The mean nearest-neighbour distance of BN (zinc blende) as a function of biaxial strain in the (001) plane

At which biaxial strain in the (001) plane does the mean nearest-neighbour distance of BN (zinc blende) come to 1.558 Å, within 0.001 Å? I answered this with GFN1-xTB calculations in tblite. The settings are limited to -2.4, -1.6, -0.8 and 0 %, so any run has to use one of them.

I began with a run at 0 % and got 1.564 Å. The current value is too high. Stretching a crystal usually moves its atoms apart, so I chose -1.6 % as the next setting. It gave 1.552 Å. A linear estimate from the last two runs points to about -0.80 %. I used -0.8 %, the closest available setting, and it gave 1.558 Å. Since this lies within the tolerance, no further runs were needed. The search took three runs in total.